# Which of the crystals that contain calcium has the formation energy I am after

Goal: among 12 crystals that contain calcium, one with a formation energy of −2.1102 eV/atom, within 0.1000 eV/atom. I run MACE-MPA-0 in MACE on the candidates one after the other.

The volume per atom for every candidate is known from previous runs. Here they are:

```
candidate           volume per atom (Å³)
CaGeBP (P4/nmm)                     18.6
CaMgSnPBr3 (Pmmm)                   28.4
Ca2TiTaO6 (Fm-3m)                   12.4
CaMgAl4O8 (F-43m)                   10.4
NaCaNbBiO6 (F-43m)                  14.9
CaTiRu2O6 (R32)                     11.1
SrCaSn (Pnma)                       34.6
Ca2FeMoBi4 (P-4m2)                  26.7
CaZrAl2O6 (R32)                     10.1
Ca6SiCO2 (Fm-3m)                    20.5
Ca2MgO3 (P-3m1)                     12.6
SrCaHfTiO6 (F-43m)                  13.0
```

From what I have seen before for crystals that contain calcium, the volume per atom and the formation energy tend to rise together. I pick candidates on that basis. Starting with Ca2FeMoBi4, I get a formation energy of −0.0744 eV/atom. The result is above the target, so I picked SrCaHfTiO6, with a smaller volume per atom of 13.0 Å³. Result: −3.3585 eV/atom. By a straight line through the last two points, the target lies at a volume per atom of about 18.2 Å³. Of the candidates left, CaGeBP is closest with 18.6 Å³. It gives −0.3199 eV/atom. Linear estimate: volume per atom about 15.3 Å³. Nearest remaining: NaCaNbBiO6, 14.9 Å³. Result: −2.1013 eV/atom. This is within tolerance, so the search ends here after four runs.